Search for the biaxial strain in its plane that sets the band gap of HfSn2Se5S (single layer)

We determine, with PBEsol calculations in GPAW, the biaxial strain in its plane that brings the band gap of HfSn2Se5S (single layer) to 0.342 eV within 0.005 eV. The available settings are limited to -1.5, -0.75, 0, +0.75 and +1.5 %.

The first run, at -0.75 %, gives 0.291 eV. This is too low, and one run does not show in which direction to go, so a second run is made at 0 %. It gives 0.315 eV. Drawing a straight line through the last two results gives about +0.84 % for the target. We use +0.75 %, the nearest available setting, and obtain 0.340 eV. With this result inside the tolerance, the search is complete after three runs.